Let's search 13 crystals of two elements for one whose shear modulus comes to 40.2 GPa, within 4.0 GPa, calculating one candidate at a time with r2SCAN in VASP. Here is the volume per atom for every candidate, taken from earlier calculations:

| candidate | volume per atom (Å³) |
|---|---|
| SiGe (Pmma) | 21.4 |
| HgS (P3_221) | 25.4 |
| YIn3 (Cu3Au type) | 24.6 |
| AgPt (P4/mmm) | 16.2 |
| HgSe (zinc blende) | 29.7 |
| PtRu3 (Cu3Au type) | 14.0 |
| LaAu3 (P4/mmm) | 22.6 |
| Mg3As2 (P-3m1) | 21.1 |
| MnPt3 (Cu3Au type) | 15.0 |
| CrTe (rock salt) | 23.6 |
| CoSi (C2/m) | 10.6 |
| AlF3 (R-3c) | 10.7 |
| CsAu (CsCl type) | 39.2 |

Earlier results for crystals of two elements show that those with a larger volume per atom mostly have a lower shear modulus, so we use that to choose.

We start with PtRu3, whose shear modulus comes out as 202.4 GPa. The value is too high. A crystal with a larger volume per atom is taken next, HgSe (29.7 Å³), and gives 13.6 GPa. From a straight line through the last two results, we'd want a volume per atom around 27.5 Å³. That points to HgS (25.4 Å³), with a result of 11.2 GPa. Here the rule of thumb fails, since HgS ends up further from the target, so something besides the volume per atom plays a part. To raise the result, a candidate with a smaller volume per atom is selected: Mg3As2 (21.1 Å³), giving 26.5 GPa. If the change between the last two results were linear, the target would sit at a volume per atom of about 17.2 Å³. Among those left, AgPt is closest at 16.2 Å³. It gives 42.8 GPa. This is the crystal that meets 40.2 GPa, and we stop.